**Finding the strain along [0001] under uniaxial stress at which CdS (wurtzite) reaches a wanted uniaxial stress**

We look for the strain along [0001] under uniaxial stress at which CdS (wurtzite) has a uniaxial stress of 1.4 GPa (to within 0.1 GPa), using PBEsol in the unnamed plane-wave code. Runs can be performed at -2, -1, +1 and +2 %, but not at any intermediate setting.

Our first run is at +1 % and gives 0.7 GPa.
The result so far is too low. Since more stretching needs more tensile stress, we move to +2 %, which gives 1.4 GPa.
The result falls within the tolerance, and no further runs are needed.